## Searching among crystals that contain magnesium for a target band gap

Which of these 15 crystals that contain magnesium has a band gap of 3.14 eV, give or take 0.10 eV? We work through them one by one with TPSS runs in VASP. The structures used here were relaxed with PBE first. We already have the mean atomic mass for all candidates, listed here:

\begin{tabular}{lr}
\hline
candidate & mean atomic mass (u) \\
\hline
MgSn3S4 (R-3m) & 63.58 \\
MgZnW2O8 (P2) & 48.78 \\
MgHgW2O8 (P2) & 60.05 \\
MgZr2O5 (Cmcm) & 35.84 \\
MgSnTeS (P4/mmm) & 75.67 \\
Mg2CdPb (Pmm2) & 92.05 \\
MgMnS2 (P-4m2) & 35.84 \\
MgGeO3 (C2/c) & 28.99 \\
MgMnTe2 (P-4m2) & 83.61 \\
Sr2MgMoO6 (I4/m) & 39.15 \\
MgZn2 (P6\_3/mmc) & 51.69 \\
MgSiGe (R3m) & 41.67 \\
MgZn2Cd2Se5 (C2/m) & 77.47 \\
Mg3ZnO4 (C2/c) & 25.29 \\
MgZnPt6O8 (Pm-3) & 86.76 \\
\hline
\end{tabular}

Earlier results for crystals that contain magnesium show that those with a higher mean atomic mass mostly have a smaller band gap, which helps pick the next candidate.

MgZn2Cd2Se5 goes first and gives 0.00 eV.

Too low, so we chose MgGeO3, with a lower mean atomic mass of 28.99 u. It gives 2.46 eV.

Below target. Next is Mg3ZnO4, with a lower mean atomic mass (25.29 u). Result: 3.15 eV.

That matches 3.14 eV within the tolerance, so this is our crystal.